Among 13 crystals of four elements, the aim was an effective hole mass of 0.41 mₑ to within 0.08 mₑ. Each candidate was calculated in turn with PBEsol in VASP. Earlier calculations had given the band gap for every candidate, as listed below.

| candidate | structure | band gap (eV) |
|---|---|---|
| BeCd3Se2S2 | P3m1 | 0.84 |
| Ca2Mg4Bi3Sb | P3m1 | 0.64 |
| LuYH6O6 | P-6 | 3.71 |
| ZrHfCd2O6 | R3 | 2.49 |
| YAl3P2N2 | Cm | 0.70 |
| KNa3Te2O6 | P-3 | 3.48 |
| YScAl2N4 | P4/mmm | 0.37 |
| VPb2AsO6 | Amm2 | 1.12 |
| ZrTi3SO7 | Cm | 1.81 |
| YAl3PN3 | Cm | 1.17 |
| Al6Sb2As3P | Cm | 1.01 |
| Cd2Si2SbAs3 | C2 | 0.32 |
| Ti2GePbO6 | P4mm | 1.28 |

Among crystals of four elements, earlier results had shown that the effective hole mass was mostly larger where the band gap was larger. We used this to pick candidates.

For the first candidate, VPb2AsO6, the effective hole mass came out as 0.56 mₑ. Since the result was too high, we chose BeCd3Se2S2, with a smaller band gap of 0.84 eV. It gave 0.33 mₑ. With this result the crystal was identified, and the search was complete.